Problem: find the biaxial strain in the (001) plane for which the calculated minimum direct gap of Na2Se (antifluorite) lies within 0.009 eV of 2.019 eV. Method: PBE, in VASP 6.6.1. Only the following settings are available for runs: 0, +1, +2 and +3 %.

At +1 %, the starting point, the result is 1.967 eV. The value is below the target. With only one run we do not yet know the direction, so we try +2 % and obtain 1.910 eV. From a straight line through the last two points we estimate +0.1 %. The closest setting available is 0 %, giving 2.024 eV. Since this is within the tolerance, the search is finished after three runs.